Search over pressure for a target density of LaAlO3 (cubic perovskite)

This section records a search for the pressure at which the density of LaAlO3 (cubic perovskite) equals 6.827 g/cm³ to within 0.020 g/cm³. All runs used PBE+D4+SOC in VASP 6.6.1. The answer has to come from runs at 0, 3, 6, 9 and 12 GPa, as I cannot run at any other setting.

The first run, at 0 GPa, gives 6.555 g/cm³.

So far the value is too low. Since pressure raises the density, I moved to 3 GPa, which gives 6.651 g/cm³.

A straight line through the last two runs reaches the target at about 8.5 GPa. The nearest setting available is 9 GPa, which gives 6.829 g/cm³.

With this result the search is finished, after three runs in total.